### Search over pressure for a target mean nearest-neighbour distance of TaVSe5 (I4mm)

Goal: the pressure at which the mean nearest-neighbour distance of TaVSe5 (I4mm) reaches 2.30 Å, within 0.01 Å. Calculations use PBE in VASP. The available settings are 0, 1.5, 3 and 4.5 GPa. No others can be run.

At 0 GPa, the first calculation gives 2.38 Å. Pressure usually brings the atoms closer together. The value so far is too high. So 3 GPa is tried next. It gives 2.32 Å. The last two points on a straight line give about 4.0 GPa for the target. The run goes to 4.5 GPa, the nearest option, and gives 2.30 Å. The target was 2.30 Å. This result is within the tolerance. No further runs are needed.